**Matching a wanted mean nearest-neighbour distance among crystals that contain nitrogen**

Can one of 10 crystals that contain nitrogen reach a mean nearest-neighbour distance of 2.255 Å? A match within 0.020 Å counts. We test candidates one after another with PBEsol, run in Quantum ESPRESSO. We already know the mean atomic mass of all candidates. Here it is.

| candidate | structure | mean atomic mass (u) |
|---|---|---|
| ZrTi2N3 | I4/mmm | 38.16 |
| Hf6CN5 | C2/m | 96.08 |
| Zn3Al2Ge3N8 | Cmm2 | 36.25 |
| Ga5InN6 | Cm | 45.62 |
| Ga3In3Sb2N4 | P3m1 | 71.10 |
| Mg2CdC3N6 | C2/m | 23.42 |
| YScAl2N4 | Pmmm | 30.48 |
| Sc5InN6 | P2/m | 35.30 |
| Si2GeN4 | Imma | 26.40 |
| Al2GaSb2N | Cm | 63.54 |

The choice follows a trend seen in earlier results for crystals that contain nitrogen. In these crystals, the mean nearest-neighbour distance mostly rises with the mean atomic mass. A higher mean atomic mass usually means a larger mean nearest-neighbour distance. We start with ZrTi2N3. The result is 2.086 Å. The result is below the target. We turn to a crystal with a higher mean atomic mass: Ga5InN6, at 45.62 u. Its result is 1.958 Å. Ga5InN6 breaks the rule of thumb. Its result is further from the target. Other things besides the mean atomic mass matter. The search continues. To bring the value up, we need a higher mean atomic mass. Ga3In3Sb2N4 has 71.10 u and gives 2.237 Å. That is close enough to 2.255 Å. The search among the crystals ends here.